We sought, among 16 crystals of three elements, a crystal with a minimum direct gap of 1.051 eV to within 0.100 eV. Candidates were calculated one after another with PBEsol+U using Quantum ESPRESSO 7.5.

The mean nearest-neighbour distance of each candidate, known from earlier calculations, is listed in the following table.

```
candidate,structure,mean nearest-neighbour distance (Å)
Zr3TiO8,P-43m,1.997
FeRuSe4,P2/m,2.400
ScAgO2,R-3m,2.068
Cd4Se3S,P-43m,2.577
MgZnO2,Pmm2,1.974
MgZn3O4,Pmm2,1.971
LiScO2,R-3m,1.851
MgCd2O3,P-3m1,2.246
BaTiO3,P3m1,2.116
MgZn3Se4,P-4m2,2.462
MgZnO2,P3m1,1.975
ZrTiO4,I-4m2,1.984
K2PdO2,Immm,2.258
Zr3SiO8,P-43m,1.900
FeRuTe4,P2/m,2.590
MgTiO3,R3m,1.882
```

For crystals of three elements, earlier results indicate that the minimum direct gap is mostly smaller where the mean nearest-neighbour distance is larger. The search made use of this relation.

1. The first candidate, K2PdO2, gives a minimum direct gap of 1.451 eV.
2. The value lies above the target. The next candidate, FeRuSe4, has a larger mean nearest-neighbour distance of 2.400 Å and gives 1.077 eV.

The result lies within the tolerance, and this crystal is therefore the one sought.